Screening crystals that contain carbon for a chosen minimum direct gap

We now ask which of 14 crystals that contain carbon has a minimum direct gap of 3.414 eV, within 0.200 eV, calculating the minimum direct gap for one candidate at a time with SCAN in GPAW 26.7.0. The geometries entering these calculations come from a prior relaxation with PBEsol.

For each candidate the mean atomic mass is already known, as the following table shows.

```
candidate        mean atomic mass (u)
AgCNO (R3m)                        37
CO2 (Ima2)                         15
HfSiC2 (P3m1)                      58
MgAl2C2 (P-3m1)                    20
GeSiC2 (P-4m2)                     31
SiC (P3m1)                         20
NbInC2 (P6_3mc)                    58
TiSiC2 (R3m)                       25
NaCNO (R3m)                        16
Si14GeC (P-42m)                    30
Rb2PdC2 (P-3m1)                    60
Cs2PdC2 (P-3m1)                    79
K2PdC2 (P-3m1)                     42
ZrSiC2 (P3m1)                      36
```

Within crystals that contain carbon, earlier results show that a smaller minimum direct gap is mostly found together with a higher mean atomic mass, and we let this guide the choice.

Our first choice is NbInC2, for which we obtain 1.147 eV. Since the value is too low, the search turns to a lower mean atomic mass, choosing AgCNO (37 u). It gives 1.961 eV. To raise the result, a candidate with a lower mean atomic mass is selected: TiSiC2 (25 u), giving 1.662 eV. The rule of thumb fails for TiSiC2, whose result lies further from the target, and this reminds us that the mean atomic mass is not the only influence. We carry on with the search. As the last result is too low, we pick CO2, whose mean atomic mass of 15 u is lower, and find 7.939 eV. This is too high, so a crystal with a higher mean atomic mass is chosen next: MgAl2C2, with a mean atomic mass of 20 u. It gives 3.387 eV. Since this is within the tolerance of the target, this crystal is the one we were looking for.